Finding the biaxial strain in the (111) plane at which HfS2 (Fd-3m) reaches a target strain normal to the plane

The question is at which biaxial strain in the (111) plane the strain normal to the plane of HfS2 (Fd-3m) reaches 0.75 %, within 0.08 %. We answer it with PBE calculations in VASP 6.6.1. The available runs are at -2, -1, +1 and +2 % only.

The first run, at -1 %, gives 0.40 %. So far the result is too low. The physics helps here: a crystal that is stretched in a plane usually gets thinner across it. Following that, we run -2 % and obtain 0.79 %. That is inside the tolerance. No further runs are needed. Between the runs, a setting of about -1.90 % would hit 0.75 % exactly.